The question is which of 12 crystals of three elements reaches a band gap of 2.7 eV to within 0.2 eV. Candidates are calculated one after another with r2SCAN+D4 in VASP 6.6.1. The structures used here come from an earlier relaxation carried out with LDA.

Known mean atomic mass of the candidates:

| candidate | structure | mean atomic mass (u) |
|---|---|---|
| MgZnO2 | Cm | 30.4 |
| Ag2ICl | R-3m | 94.5 |
| Cu3AgO2 | Cmce | 55.1 |
| Au2ICl | R-3m | 139.1 |
| MgZnO2 | R-3m | 30.4 |
| GaAuTe2 | P3m1 | 130.5 |
| Li2ICl | R-3m | 44.1 |
| Na2ICl | R-3m | 52.1 |
| Ga4AsN3 | P3m1 | 49.5 |
| GaAlN2 | P3m1 | 31.2 |
| Mg2Cu3Au | R-3m | 72.7 |
| InAlN2 | P3m1 | 42.5 |

Within crystals of three elements, the mean atomic mass and the band gap have so far tended to move in opposite directions, those with a higher mean atomic mass mostly having a smaller band gap. This informs the selection.

Mg2Cu3Au is calculated first, giving a band gap of 0.0 eV.

Too low. Moving to a lower mean atomic mass, the search takes MgZnO2 (Cm), whose mean atomic mass is 30.4 u, and obtains 2.6 eV.

The result matches the target of 2.7 eV, so this crystal is the one looked for, found after two runs.